## Tuning the minimum direct gap of GaAlN2 (P3m1) through the pressure

The aim of this part of the work was to locate the pressure for which the minimum direct gap of GaAlN2 (P3m1) equals 2.949 eV within a tolerance of 0.010 eV. The calculations were carried out with PBEsol in ABINIT 10.8.3. Since runs are possible only at 0, 2.5, 5 and 7.5 GPa, the answer is restricted to these values.

Starting at 0 GPa, we obtain 2.706 eV. With the first run at the edge of the range giving too low a value, the search could continue in one direction only, and the run at 5 GPa then gave 2.870 eV. A straight line through the last two results reaches the target at about 7.4 GPa. The nearest available setting is 7.5 GPa, which gives 2.947 eV. This value lies within the tolerance, so the search was complete after three runs.